### Crystals of space group P3m1 screened for band gap

The search looks among 11 crystals of space group P3m1 for one with a band gap of 3.1 eV ± 0.1 eV. Candidates are calculated one by one with PBE+D3(BJ) in Quantum ESPRESSO 7.5. Crystal structures were taken from earlier PBE relaxations. The mean atomic mass of each candidate is already known and listed below.

| candidate | mean atomic mass (u) |
|---|---|
| Ga3SbAs2 | 80.13 |
| Cu6SeS5 | 51.71 |
| Hg2SeS | 128.05 |
| MgCdSeS | 61.94 |
| Zn4Cd4SeS7 | 63.41 |
| ZnBeS2 | 34.63 |
| CaAl2SiPb | 65.87 |
| Si3PbC4 | 42.44 |
| Hg3TeSeS | 140.07 |
| Ga3As2P | 65.00 |
| Zn2CdSe3 | 80.01 |

For crystals of space group P3m1, earlier results indicate that the band gap is mostly smaller where the mean atomic mass is higher. The choice of candidates follows this trend. Candidate 1, Ga3SbAs2, yields 0.0 eV. To bring the value up, ZnBeS2 is chosen for its lower mean atomic mass of 34.63 u. It yields 3.1 eV. The search therefore ends: this is the crystal sought.